Using r2SCAN in GPAW 26.7.0, the mean nearest-neighbour distance of CuBr (zinc blende) is calculated at several values of the biaxial strain in the (001) plane until it comes to 2.470 Å, within 0.001 Å. Possible runs are restricted to the settings 0, +1, +2 and +3 %.

Run 1 is at 0 %. It gives 2.459 Å. The value so far is too low. Since stretching a crystal usually moves its atoms apart, the next setting should lie on the side that corrects this, so the next run uses +1 %. It gives 2.462 Å.

Drawing a straight line through the last two points puts the target near +3.7 %. We run at +3 %, the closest setting, and get 2.470 Å. That is close enough to the target 2.470 Å, and the search ends after three runs.